### Biaxial strain in its plane needed for a chosen film height in HfSnSe2S2 (single layer)

Question: at which biaxial strain in its plane does the film height of HfSnSe2S2 (single layer) reach 3.29 Å, within 0.01 Å? We answer this with SevenNet-l3i5 calculations in SevenNet 0.13.0. Only the settings -1.6, -0.8, 0, +0.8 and +1.6 % are available for runs.

The first run, at 0 %, gives 3.26 Å. We are below the target. With one point the direction is unclear, so the next run is at +0.8 %. It yields 3.23 Å. A linear estimate from the last two points puts the target near -0.80 %. We run -0.8 %, the closest setting. It gives 3.29 Å. This value is close enough to the target of 3.29 Å. The search took three runs.